### Which biaxial strain in the (010) plane gives Si11Ge5 (Pm) the wanted in-plane stress

Here I determine the biaxial strain in the (010) plane at which Si11Ge5 (Pm) reaches an in-plane stress of -2.2 GPa, within 0.4 GPa, by calculation with r2SCAN in GPAW. I can only carry out calculations at -2, -1, +1 and +2 % and at no other setting.

At -2 % I obtain -4.5 GPa. -1 % is the next setting I try, because the value is too low and more stretching needs more tensile stress. It yields -2.2 GPa. I am now within the tolerance of the target and stop after two runs.